# Locating the thickness of a film with (010) faces that yields the required band gap in OsP2 (Pnnm)

This entry records a search for the thickness of a film with (010) faces that brings the band gap of OsP2 (Pnnm) to 0.27 eV, with a tolerance of 0.03 eV. Each run uses r2SCAN in VASP. Runs can be carried out at 8.8, 11.8, 14.7 and 17.7 Å, and nowhere in between.

The search begins at 11.8 Å, which gives 0.75 eV.

As the result is too high and the direction is not yet known, a further run is made at 17.7 Å. This gives 0.79 eV.

The last step went the wrong way, so the next run is at 8.8 Å, on the other side. It gives 0.27 eV.

This meets the target within the tolerance, so the search is complete after three runs.